Calculations with PBE in CP2K determine the pressure at which the density of ZrTiO4 (R-3m) comes to 5.613 g/cm³, within 0.010 g/cm³. The available settings are limited to 0, 3, 6 and 9 GPa.

The run at 0 GPa comes first and gives 5.424 g/cm³. It is known that pressure raises the density. The value so far being too low, 3 GPa was chosen next and gave 5.490 g/cm³.

By a straight line through the two latest values, the target lies at about 8.6 GPa. At 9 GPa, the nearest setting, the result is 5.616 g/cm³. The value is close enough to the target, so no further run is needed. The search took three runs.